**Search over pressure for a given density of SrCaTi2O6 (P4/mmm)**

The question is which pressure brings the density of SrCaTi2O6 (P4/mmm) to 4.503 g/cm³, with a tolerance of 0.007 g/cm³. It is answered with PBE calculations in VASP 6.6.1. Results can be obtained for 0, 1.5, 3 and 6 GPa, and for no setting in between or beyond.

The first run, at 1.5 GPa, gives 4.463 g/cm³. So far the result is too low. It is known that pressure raises the density. This points to 6 GPa as the next setting, and it gives 4.571 g/cm³. Fitting a straight line to the last two results puts the target near 3.2 GPa. The run is made at 3 GPa, the nearest available setting, giving 4.500 g/cm³. This run is within the tolerance. No further settings are tried.